**Matching a target minimum direct gap within a set of films with (100) faces**

Here the aim was a minimum direct gap of 4.20 eV, within 0.10 eV, among 10 films with (100) faces. Each candidate was calculated in turn at the PBE level in GPAW. For each candidate, the table below lists the mean nearest-neighbour distance from earlier calculations.

| candidate | crystal structure | film | mean nearest-neighbour distance (Å) |
|---|---|---|---|
| Zn2CdSeS2(100) | Imm2 | 6.0 Å | 2.380 |
| Zn2CdS3(100) | I-4m2 | 7.9 Å | 2.344 |
| HfO2(100) | P4_2/nmc | 14.4 Å | 2.052 |
| SiO2(100) | – | 8 Å, O at the surface | 1.638 |
| GaAlAs2(100) | P-4m2 | 6.1 Å | 2.478 |
| Al2GaAs3(100) | I-4m2 | 6.1 Å | 2.475 |
| Cd5Te2Se3(100) | Imm2 | 9.0 Å | 2.667 |
| Al2O3(100) | C2/m | 5.8 Å | 1.806 |
| GaTlTeSe(100) | P4/mbm | 12.7 Å | 2.723 |
| Ga5Sb4As(100) | Imm2 | 6.5 Å | 2.609 |

Guided by earlier results for films with (100) faces, candidates were chosen on the basis that a larger mean nearest-neighbour distance mostly goes with a smaller minimum direct gap among them. Starting with Ga5Sb4As(100), we obtain a minimum direct gap of 0.40 eV. Being too low, the value calls for a smaller mean nearest-neighbour distance. For SiO2(100), with 1.638 Å, the result is 5.50 eV. Following the linear estimate of about 1.886 Å for the mean nearest-neighbour distance, the next candidate was Al2O3(100) (1.806 Å), which yields 4.25 eV. Accordingly, this is the crystal being sought, found after three runs.